### Adjustment of biaxial strain in the (10-10) plane to reach a prescribed band gap for AlN (wurtzite)

The biaxial strain in the (10-10) plane at which the band gap of AlN (wurtzite) reaches 4.080 eV within 0.010 eV is sought. It is determined by revPBE calculations with Elk 10.4.9. Prior to these calculations, the structures had been relaxed with PBEsol. Calculations can be carried out only at -1.6, -0.8, 0, +0.8 and +1.6 %.

The calculation at 0 % yields 4.212 eV. Too high. A second run at -0.8 % is needed to establish the direction and gives 4.268 eV. A linear estimate from the last two runs puts the target near +1.89 %. At +1.6 %, the closest setting available, 4.079 eV is obtained. Since the target is reached within the tolerance, the search is complete.